**Finding a crystal with a set substitution energy among arsenic-doped crystals that contain carbon**

For 12 arsenic-doped crystals that contain carbon, PBEsol calculations in the unnamed code determine the substitution energy one crystal at a time until one matches 4.849 eV within 0.200 eV. Each candidate already has a distance to the site's neighbours from earlier calculations. The table collects these values.

```
candidate  crystal structure                                                              defect  mean distance to neighbours (Å)
Ti3SiC2             P6_3/mmc                                          As-doped, cell of 48 atoms                           2.6807
Si2GeC                  P3m1                                          As-doped, cell of 36 atoms                           2.3240
TaC                rock salt                                          As-doped, cell of 54 atoms                           2.1756
Si3C                      Pm                                          As-doped, cell of 24 atoms                           2.2201
Si5Ge3C2                  Cm                                          As-doped, cell of 30 atoms                           2.3541
CN                      Pnnm                                          As-doped, cell of 32 atoms                           1.8186
Si4GeC2                  R3m                                          As-doped, cell of 42 atoms                           2.3367
Ti3C2F                 P-4m2                                          As-doped, cell of 24 atoms                           2.4505
Si3GeC2               Cmc2_1                                          As-doped, cell of 24 atoms                           2.3464
Si2Ge2SnC               P3m1  As-doped, −2% biaxial strain in the (0001) plane, cell of 24 atoms                           2.3682
SiC                   P6_3mc                                          As-doped, cell of 72 atoms                           2.2043
TiSiC2                  P3m1                                          As-doped, cell of 48 atoms                           2.2988
```

This trend holds for arsenic-doped crystals that contain carbon in earlier results: as the distance to the site's neighbours gets larger, the substitution energy mostly gets lower. It guides which candidate comes next.

As-doped Si3GeC2 comes first and gives a substitution energy of 0.207 eV.

Too low, so we choose As-doped CN, whose distance to the site's neighbours is smaller at 1.8186 Å. Its result is 7.122 eV.

Since the value is too high, we move to a larger distance to the site's neighbours and calculate As-doped SiC (2.2043 Å), which yields 3.933 eV.

The last two results, joined by a straight line, point to a distance to the site's neighbours of about 2.0935 Å. Of the candidates left, As-doped TaC lies closest with 2.1756 Å. It gives 4.849 eV.

The result falls within the tolerance of the target, so this crystal is the one sought, found after four runs.